There are 11 films with (100) faces to choose from. We want one whose minimum direct gap is 2.317 eV, within 0.070 eV, and we calculate one candidate at a time with PBE in VASP.

For every candidate, the mean nearest-neighbour distance is already known from earlier calculations. Here they are.

```
candidate	crystal structure	film	mean nearest-neighbour distance (Å)
GaInO3(100)	C2/m	6.5 Å	1.937
Ga3In2P5(100)	Imm2	4.0 Å	2.358
Zn5TeSeS3(100)	Imm2	6.0 Å	2.362
AlGa4SbAs4(100)	Imm2	8.3 Å	2.493
Cd3Br4F2(100)	I4/mmm	16.2 Å	2.459
ZnSb(100)	Pbca	9.4 Å	2.651
TiSnPb2O6(100)	I4/m	5.7 Å	1.994
Al2Ga3SbN6(100)	–	10 Å, Sb at the surface	1.906
KLaPdO3(100)	C2/m	19.6 Å	2.229
ZnCd2Te3(100)	I-4m2	4.6 Å	2.703
SiO2(100)	P4_2/mnm	4.2 Å	1.704
```

A trend from earlier results guides the choice. Among films with (100) faces, those whose mean nearest-neighbour distance is larger mostly have a minimum direct gap that is smaller.

The first candidate is GaInO3(100), which gives 1.815 eV.

That is too low, so next we pick a crystal with a smaller mean nearest-neighbour distance: SiO2(100), at 1.704 Å. It gives 4.626 eV.

Drawing a straight line through the last two results, we expect the target near a mean nearest-neighbour distance of 1.895 Å. The closest remaining candidate is Al2Ga3SbN6(100) at 1.906 Å, and it gives 2.286 eV.

We are now within the tolerance, so this is the crystal the search was meant to find.